Finding the pressure that gives CdTe (zinc blende) its target minimum direct gap

We want the pressure at which the minimum direct gap of CdTe (zinc blende) comes to 1.55 eV, give or take 0.02 eV, and we are finding it with GLLB-SC in GPAW. All geometries come from an earlier relaxation with PBEsol. The available settings are 0, 1, 2 and 4 GPa, and nothing in between can be run.

First up is the run at 0 GPa, which gives 1.45 eV. A value that is too low from the very end of the range narrows things down to one side. Our next run therefore used 2 GPa, and it returned 1.62 eV.

Following a straight line through the last two runs, the target should be near 1.2 GPa. At 1 GPa, the nearest setting available, we get 1.54 eV. That result falls inside the tolerance, which completes the search.